At which pressure does the density of InAlSb2 (R3m) come to 4.977 g/cm³, within 0.010 g/cm³? We answer this with PBE calculations in VASP 6.6.1. Runs are available at 0, 0.5, 1, 1.5 and 2 GPa and at no other setting.

A first calculation at 0 GPa gives 4.815 g/cm³.

It is known that pressure raises the density. As the present result is too low, the search continues with 0.5 GPa and finds 4.871 g/cm³.

The last two runs define a straight line that hits the target at about 1.45 GPa. We calculate at the nearest available setting, 1.5 GPa, which gives 4.975 g/cm³.

That meets the target of 4.977 g/cm³ within the tolerance, and the search stops after three runs.